# Finding a crystal with a set shear modulus among crystals with the cubic Laves structure

Among 10 crystals with the cubic Laves structure, which reaches a shear modulus of 45.2 GPa to within 2.0 GPa? UPET calculations with PET-OMAD-S, one candidate at a time, will tell.

The mean nearest-neighbour distance of each candidate is known from earlier calculations:

| candidate | mean nearest-neighbour distance (Å) |
|---|---|
| SrRh2 | 2.847 |
| NaSb2 | 3.321 |
| ScNi2 | 2.547 |
| YNi2 | 2.643 |
| MgCu2 | 2.593 |
| KBi2 | 3.530 |
| NaBi2 | 3.464 |
| ScAl2 | 2.814 |
| ZrW2 | 2.835 |
| LaNi2 | 2.705 |

The mean nearest-neighbour distance serves as a guide here, since earlier results for crystals with the cubic Laves structure show that a larger mean nearest-neighbour distance mostly comes with a lower shear modulus.

We start with ScNi2 and obtain 70.0 GPa. Too high, so next comes a crystal with a larger mean nearest-neighbour distance: SrRh2, at 2.847 Å. It gives 43.9 GPa. This is the crystal that was looked for. Total: two runs.